For SiGe9 (I-4m2), the biaxial strain in the (001) plane yielding a strain normal to the plane of -1.593 % to within 0.200 % is sought. Tersoff calculations with LAMMPS are used for this purpose. Runs could be performed at -2.4, -1.2, +1.2 and +2.4 % only.

The search is started at +1.2 %, where -0.810 % is obtained. +2.4 % was tried next, because the value so far was too high and a crystal that is stretched in a plane usually gets thinner across it. It gave -1.621 %. With this value, the target of -1.593 % is reached within the tolerance after two runs, and the search was stopped.